Which of 8 crystals of space group Pm-3m that contain oxygen has an elastic constant C44 of 117.13 GPa, within 4.00 GPa? To answer this, candidates are calculated one after another using PBEsol in SIESTA 5.4.2.

The formation energy of each candidate is known from earlier calculations and is listed below.

```
candidate  formation energy (eV/atom)
K3IO                            -1.46
Na3IO                           -1.41
Cu3IO                           -0.08
Mg3ZnO4                         -2.54
La3ZrO                          -1.15
Mg3CuO4                         -2.29
Ag3IO                           -0.15
La3SnO                          -1.67
```

The choice is guided by earlier results for crystals of space group Pm-3m that contain oxygen, in which a higher formation energy usually accompanies a lower elastic constant C44.

1. A first calculation, for Ag3IO, returns 6.90 GPa.
2. Since the result is below the target, Mg3CuO4 is chosen next for its lower formation energy of -2.29 eV/atom. Its result is 118.93 GPa.

This is the crystal that was sought, and the search ends here.